## Which of the crystals of space group P4/nmm reaches the wanted Young's modulus

Which of 10 crystals of space group P4/nmm has a Young's modulus of 147 GPa, within 10 GPa? The candidates were calculated one at a time with PET-MAD-S 1.6 in UPET 0.3.1 to answer this.

Known from earlier work, the mean nearest-neighbour distance of each candidate appears in the table below.

| candidate | mean nearest-neighbour distance (Å) |
|---|---|
| WSiGe | 2.60 |
| TaNb | 2.87 |
| PdIrGe | 2.40 |
| SrCdF4 | 2.40 |
| CaCdBiF | 2.70 |
| NbWC | 2.11 |
| SrSiN2 | 1.98 |
| HfSiSe | 2.67 |
| TiRuGe | 2.58 |
| NaMgBi | 3.05 |

Since earlier results for crystals of space group P4/nmm mostly pair a larger mean nearest-neighbour distance with a lower Young's modulus, candidates were chosen with this in mind.

The first candidate is WSiGe, whose Young's modulus comes out as 358 GPa. To bring the value down, the search moves to a larger mean nearest-neighbour distance and takes TaNb (2.87 Å), which gives 65 GPa. The two most recent results, joined by a straight line, point to a mean nearest-neighbour distance near 2.79 Å, and CaCdBiF, with 2.70 Å the closest of those left, gives 53 GPa. The value for CaCdBiF runs counter to the rule of thumb and moves away from the target, so the mean nearest-neighbour distance alone does not settle the matter, and the search continues. To raise the value, the search moves to a smaller mean nearest-neighbour distance and takes HfSiSe (2.67 Å), which gives 146 GPa. This crystal meets the target within the tolerance and ends the search.